The question is which of 10 crystals of space group Pm-3n has a mean nearest-neighbour distance of 2.689 Å, within 0.007 Å. We calculate the mean nearest-neighbour distance for one candidate at a time, with AM05 in VASP.

We already know the mean atomic mass of all candidates, as listed here.

| candidate | mean atomic mass (u) |
|---|---|
| Ti | 47.9 |
| Nb3Sb | 100.1 |
| Ta | 180.9 |
| TiMo3 | 83.9 |
| V3Sn | 67.9 |
| Nb3Al | 76.4 |
| NbMo3 | 95.2 |
| Nb3Sn | 99.4 |
| Nb | 92.9 |
| Cr3Si | 46.0 |

For crystals of space group Pm-3n, earlier results indicate that the mean nearest-neighbour distance is mostly larger when the mean atomic mass is higher. The next candidate is chosen with this in mind. We start with TiMo3 and obtain a mean nearest-neighbour distance of 2.564 Å. Too low. The next candidate should have a higher mean atomic mass, so we take Nb3Sb, whose mean atomic mass is 100.1 u. Result: 2.691 Å. Hence this crystal is the one we set out to find, and the search ends.